This search identifies, among 11 crystals of space group P3m1, a crystal whose volume per atom equals 25.4 Å³ within 0.7 Å³, calculating one candidate at a time (PBEsol, GPAW).

For guidance, the mean atomic mass of each candidate is listed:

| candidate | mean atomic mass (u) |
|---|---|
| Si3Ge3Sn2 | 67 |
| Ge5Sn2C | 77 |
| NbCrC | 52 |
| Sn2PbSe2S | 106 |
| Cd2HgTe2S | 119 |
| HfTiCN | 63 |
| CdSnPbTe3 | 137 |
| LiInS2 | 46 |
| SiGe | 50 |
| Ga3BSb4 | 88 |
| SrMgCuAs2 | 65 |

The choice is guided by earlier results for crystals of space group P3m1: those with a higher mean atomic mass mostly have a larger volume per atom.

1. The first candidate, Ge5Sn2C, gives 22.8 Å³.
2. The value is too low. Ga3BSb4, with a higher mean atomic mass (88 u), gives 25.7 Å³.

The search stops here: this is the crystal sought.